## Search over biaxial strain in the (001) plane for a target product of resistivity and mean free path of Ta (bcc)

To find the biaxial strain in the (001) plane giving Ta (bcc) a product of resistivity and mean free path of 4.378 ×10⁻¹⁶ Ω m² (tolerance 0.008 ×10⁻¹⁶ Ω m²), a series of PBE calculations was run in VASP. Runs are limited to 0, +1, +2 and +3 %.

At 0 %, the calculated value is 4.285 ×10⁻¹⁶ Ω m². Run 1 was made at an extreme setting. Its result falls short of the target, which leaves the settings on one side as the only candidates. +1 % follows and yields 4.343 ×10⁻¹⁶ Ω m². A linear estimate from the last two points puts the target near +1.6 %. The run at +2 %, the closest available setting, gives 4.378 ×10⁻¹⁶ Ω m². This is within the tolerance, and the search ends.